### Finding the biaxial strain in the (0001) plane at which Al3SbAs2 (P3m1) reaches a given in-plane stress

The task is to find the biaxial strain in the (0001) plane at which Al3SbAs2 (P3m1) has an in-plane stress of -1.16 GPa, within 0.10 GPa, using SevenNet-0+D3(BJ) in SevenNet 0.13.0. Calculations are available only at the following settings: -1, -0.5, +0.5 and +1 %.

At +0.5 %, the first run yields 0.56 GPa. The value so far is too high. Since more stretching needs more tensile stress, the next run uses -0.5 %, which gives -0.58 GPa. The last two runs, joined by a straight line, meet the target at about -1.01 %. The run at -1 %, the nearest available, gives -1.18 GPa. This is within the tolerance, which ends the search after three runs.